Which of 11 crystals of two elements has a cohesive energy of 1.4 eV/atom, within 0.1 eV/atom? The cohesive energy is calculated with Hartree-Fock in VASP, one candidate at a time. Geometries come from a prior relaxation with r2SCAN+rVV10.

The candidates, with their known mean atomic mass:

| candidate | structure | mean atomic mass (u) |
|---|---|---|
| BN | P6_3/mmc | 12 |
| MoSe2 | R3m | 85 |
| BeC2 | rutile | 11 |
| CO2 | Pbcn | 15 |
| BP | P6_3/mmc | 21 |
| CS2 | rutile | 25 |
| CO2 | rutile | 15 |
| MgC2 | rutile | 16 |
| BN | zinc blende | 12 |
| SrO | P4/nmm | 52 |
| ZnS | Cmcm | 49 |

For crystals of two elements, earlier results link a higher mean atomic mass mostly to a lower cohesive energy. The search uses this to choose candidates.

First candidate: CO2 (rutile), giving 3.5 eV/atom.

Too high, hence a higher mean atomic mass. SrO, at 52 u, gives 3.0 eV/atom.

To bring the value down, MoSe2 with a higher mean atomic mass (85 u) is calculated next: 0.7 eV/atom.

Search ended without a match after three runs. From the results and the search rule, the wanted crystal should have a mean atomic mass between 52 u and 85 u, but no untried candidate falls in that range. Closest result: MoSe2, at 0.7 eV/atom.